Step by step: setting the maximum zone-centre phonon frequency without LO shift of Al4InN5 (R-3m) with the biaxial strain in the (0001) plane

For Al4InN5 (R-3m), we want to find the biaxial strain in the (0001) plane at which the maximum zone-centre phonon frequency without LO shift comes to 804.9 cm⁻¹, within 2.0 cm⁻¹. We answer this with calculations using PBEsol in VASP. It helps to know from the start that runs are possible only at -2.25, -1.5, -0.75 and 0 % and at no setting in between.

We begin at 0 %. This first run gives 786.1 cm⁻¹. With -1.5 %, the next run gives 810.6 cm⁻¹. We chose this setting because the first run, made at one end of the range, gave a value that was too low, which leaves only the settings on one side. The target lies between the results at -1.5 % and 0 %, so the next run is at -0.75 %, which lies between them. It gives 798.3 cm⁻¹. The search ends without a matching setting. The target of 804.9 cm⁻¹ lies between the results for -1.5 % and -0.75 %, which are neighbouring settings, but neither result is within the tolerance. The closer of the two is -1.5 %, with 810.6 cm⁻¹. A straight line between the two results would reach the target at about -1.15 %.